# Finding the biaxial strain in the (0001) plane that gives NaNbN2 (R-3m) a chosen volume per atom

At which biaxial strain in the (0001) plane does the volume per atom of NaNbN2 (R-3m) equal 12.147 Å³, within 0.030 Å³? Calculations with PBEsol in VASP settle it. Only 0, +1, +2 and +3 % can be used. Other settings are not available for runs.

The first run is at 0 %. It gives 11.766 Å³.

So far the result is too low. Since stretching a crystal usually gives it more volume, the search moves to +1 %. That run gives 11.956 Å³.

The last two runs suggest, on a straight line, a setting of about +2.0 %. The nearest available one is +2 %. At +2 %, the value is 12.146 Å³.

That is close enough to 12.147 Å³. No further runs are needed.

This table repeats each run described above. The rows keep the original order.

| strain (%) | volume per atom (Å³) |
|---|---|
| 0 | 11.766 |
| 1 | 11.956 |
| 2 | 12.146 |